## Share of Ge replaced by Hf required for a target density in SiGe2SnO8 (Imm2)

For SiGe2SnO8 (Imm2), the share of Ge replaced by Hf that gives a density of 5.82 g/cm³ within 0.09 g/cm³ is determined with MACE-MPA-0, using MACE 0.3.16. Runs are possible only at the following settings: 0, 25, 50, 75 and 100 %.

The search is started at 50 %, where 6.82 g/cm³ is obtained. The value lies above the target. To establish the direction, a further run is made at 25 %, which gives 6.34 g/cm³.

The direction of the last step was correct, though not sufficient. At 0 %, further along, 5.82 g/cm³ is obtained. This is within the tolerance, and the search ends after three runs.

A complete list of the runs, in the order in which they were carried out, is given below.

\begin{tabular}{lr}
\hline
share replaced (\%) & density (g/cm³) \\
\hline
50 & 6.82 \\
25 & 6.34 \\
0 & 5.82 \\
\hline
\end{tabular}